### Search over pressure for a set band gap in Si3N4 (P6_3/m)

For Si3N4 (P6_3/m), the question is which pressure gives a band gap of 4.314 eV, to within 0.005 eV. It is answered with PBE calculations in Quantum ESPRESSO 7.5. No settings other than 0, 2, 4 and 8 GPa are available for calculation.

The first run, at 8 GPa, gives 4.365 eV. The search began at one end of the range, where the value came out too high. Moving to the only side left, 4 GPa gives 4.314 eV. The result is close enough to the target, and no further runs are needed.